**Al2GaInN4 (P-42m): the pressure required for a given band gap**

The question was at which pressure the band gap of Al2GaInN4 (P-42m) reaches 1.868 eV, within 0.010 eV. It was answered by calculations with PBE in Elk. The answer has to be looked for among 0, 2.5, 5 and 7.5 GPa, since runs are possible at these settings only.

A first run was made at 0 GPa and gave 1.784 eV.

Since the first run already used an extreme setting and its value came out too low, the search could only continue in one direction. The next run was made at 2.5 GPa, which gave 1.866 eV.

The tolerance is met by this value, so the search was concluded.